**Finding the share of Ge replaced by C that gives SiGe2Sn (R3m) the mean nearest-neighbour distance we want**

To find the share of Ge replaced by C at which the mean nearest-neighbour distance of SiGe2Sn (R3m) comes to 2.4939 Å (within 0.0300 Å), I did a series of PBE calculations with VASP. The setup allows runs at 0, 25, 50, 75 and 100 %, but not at any other setting.

Starting at 100 %, the calculation gave 1.9614 Å.

Because the starting run was at the edge of the settings and fell short, the candidates narrowed to one side. Running 75 % gave 2.0608 Å.

Still short of the target after a step the right way, I tried 50 %, which gave 2.1109 Å.

That went the right way but not far enough, so I went further, to 25 %. It gave 2.3009 Å.

Moving further in the same direction, to 0 %, gave 2.4906 Å.

That was close enough, so the search ended after five runs.

I have put every run mentioned above into the table below, listed in the order they were carried out.

| share replaced (%) | mean nearest-neighbour distance (Å) |
|---|---|
| 100 | 1.9614 |
| 75 | 2.0608 |
| 50 | 2.1109 |
| 25 | 2.3009 |
| 0 | 2.4906 |